At what strain along [0001] under uniaxial stress does the volume per atom of AlGaPN (P3m1) reach 15.298 Å³, within 0.010 Å³? We answer this with PBEsol calculations in VASP 6.6.1. Runs are limited to 0, +1, +2 and +3 %, and no intermediate settings are available.

A first calculation is made at 0 % and gives 15.030 Å³. So far the value is too low. It is known that stretching a crystal usually gives it more volume. The search therefore moves to +2 %, which gives 15.209 Å³. A linear estimate from the last two results places the target near +3.0 %. We therefore run at +3 %, the closest available setting, and obtain 15.300 Å³. The target value is thus reached within the tolerance, and the search ends at this point.